The aim was to identify the biaxial strain in the (0001) plane at which Zn4TeSe2S (P3m1) has a volume per atom of 23.566 Å³, within 0.040 Å³. To this end, r2SCAN calculations were carried out with VASP 6.6.1. Runs can be performed only at the settings 0, +0.8, +1.6 and +2.4 %, and no intermediate values are accessible.

The search was started at 0 %, where 23.318 Å³ was found.

The value obtained so far was too low. Since stretching a crystal usually gives it more volume, the search moved to +1.6 %, which gave 23.868 Å³.

A linear estimate from the previous two runs suggests +0.72 %. Accordingly, +0.8 % was chosen as the nearest available setting, yielding 23.593 Å³.

This is within the tolerance, and the search was therefore ended.